The question here concerns ZrNbPb2O6 (P4/mmm): for what pressure is its lattice parameter a equal to 3.972 Å, within 0.006 Å? I address it with PBEsol, as implemented in Quantum ESPRESSO. The available data are limited to the settings 0, 5, 10 and 20 GPa.

I started the search at 10 GPa, where the value comes out as 4.023 Å. The value so far is too high. Since pressure usually shortens the lattice parameters, I move to 20 GPa, which gives 3.968 Å. That is close enough to 3.972 Å, and the search is complete.